### Selecting a crystal from crystals of three elements by its transverse speed of sound

The task is to find, among 15 crystals of three elements, a crystal with a transverse speed of sound of 3.285 km/s to within 0.100 km/s. Each candidate is calculated in turn with PBE+D3 in CP2K.

The following table collects the mean atomic mass, which is known in advance for all candidates.

```
candidate        mean atomic mass (u)
InAlSb2 (R3m)                    96.3
MgCd3O4 (Pm-3m)                  53.2
Al3As2P (P3m1)                   43.6
LuBiO3 (P3m1)                    86.4
AlBAs2 (P-4m2)                   46.9
GeSn2Sb (Cm)                    108.0
LiSbSe2 (R-3m)                   71.7
Ca4SbAs (I4mm)                   59.5
ZnSnN2 (P-4m2)                   53.0
AlInP2 (R3m)                     50.9
GaAgTe2 (I-42d)                 108.2
GaBP2 (R3m)                      35.6
Ga4Sb3P (P-43m)                  84.4
In2BP3 (I-4m2)                   55.6
TeSO6 (R-3)                      32.0
```

Previous results for crystals of three elements suggest that their transverse speed of sound mostly falls as the mean atomic mass rises, being lower where the mean atomic mass is higher. This relation guided which candidates were tried.

Starting with TeSO6, the calculated transverse speed of sound is 4.772 km/s. To bring the result down, we choose a crystal with a higher mean atomic mass, LiSbSe2 at 71.7 u, which gives 2.309 km/s. Following a linear estimate of about 56.0 u for the mean atomic mass, we choose In2BP3, the closest remaining candidate at 55.6 u, and obtain 2.950 km/s. The straight line through the last two points reaches the target at a mean atomic mass near 47.2 u, and AlBAs2, whose mean atomic mass of 46.9 u is closest among those left, yields 3.857 km/s. A straight line through the last two results puts the target at a mean atomic mass of about 52.4 u. Of the remaining candidates, ZnSnN2 comes closest (53.0 u), and it gives 3.228 km/s. Since this result lies within the tolerance, the crystal is the one sought, and no further candidates were needed.